### Which of the crystals that contain gallium has the wanted minimum direct gap

The task: among 14 crystals that contain gallium, find one with a minimum direct gap of 0.46 eV, within 0.06 eV. Each candidate is calculated in turn with optB88-vdW in SIESTA. Before these calculations, the crystal structures had been relaxed with another method, PBE+D3(BJ).

Known beforehand is the mean atomic mass of each candidate:

| candidate | structure | mean atomic mass (u) |
|---|---|---|
| GaInSeS | P-6m2 | 74 |
| GaS | P6_3/mmc | 51 |
| AlGa3B4P4N4 | P-6m2 | 29 |
| AlGaSeS | P3m1 | 52 |
| AlGaBN3 | P6_3mc | 25 |
| Ga2SeS | P-6m2 | 63 |
| Ga8Te2Se3S3 | P3m1 | 72 |
| GaInSe2 | R3m | 86 |
| Ga3InS4 | P3m1 | 57 |
| GaSb3Te3Se3 | P3m1 | 105 |
| Ga3InSe4 | P3m1 | 80 |
| Ga4TeSeS2 | P3m1 | 69 |
| GaB3PN3 | Pmm2 | 22 |
| Ga3InTe4 | P3m1 | 104 |

A rule from earlier results applies to crystals that contain gallium. Those with a higher mean atomic mass mostly have a smaller minimum direct gap. So the mean atomic mass guides the choice. The search begins with AlGaSeS. It gives 1.70 eV. That is too high. So a crystal with a higher mean atomic mass comes next: Ga3InTe4, whose mean atomic mass is 104 u. It gives 0.22 eV. That is too low. So a crystal with a lower mean atomic mass comes next: Ga3InSe4, whose mean atomic mass is 80 u. It gives 0.48 eV. It meets the tolerance. This crystal is the answer, found after three runs.